**Locating, among crystals that contain germanium, a crystal of given density**

The question here is which of 14 crystals that contain germanium has a density of 2.7 g/cm³, to within 0.2 g/cm³. I calculated the density of the candidates one after another with PBE, using the unnamed code. The mean atomic mass of each candidate is already known and is listed in the table below.

| candidate | structure | mean atomic mass (u) |
|---|---|---|
| SiGe2PbO8 | Pmmm | 42 |
| NbMnGe4 | C2/m | 73 |
| Ge7Sn | P-43m | 78 |
| Pd2SiGe | Pmc2_1 | 78 |
| Zr4Pd3PtSi2Ge2 | Pm | 90 |
| MgZnGe4O10 | Amm2 | 34 |
| Mg4SiGe | P4/mmm | 33 |
| Si14GeSn | P-42m | 37 |
| CaLaAg4Ge4 | C2/m | 90 |
| GeSn2Te2Se | P3m1 | 107 |
| Hf3GeO8 | P2/m | 61 |
| Si3Ge3N8 | Pm | 30 |
| AlInSiGeO7 | P1 | 32 |
| Mg4SiGeO8 | I-4 | 23 |

For crystals that contain germanium, previous results indicate that the density is mostly higher when the mean atomic mass is higher. This guided my selection. My first calculation was for CaLaAg4Ge4, giving 7.1 g/cm³. This is too high, so I turned to a crystal with a lower mean atomic mass: Mg4SiGe, whose mean atomic mass is 33 u. It gave 2.5 g/cm³. This matches the target of 2.7 g/cm³ within the tolerance, so the search ended here after two runs.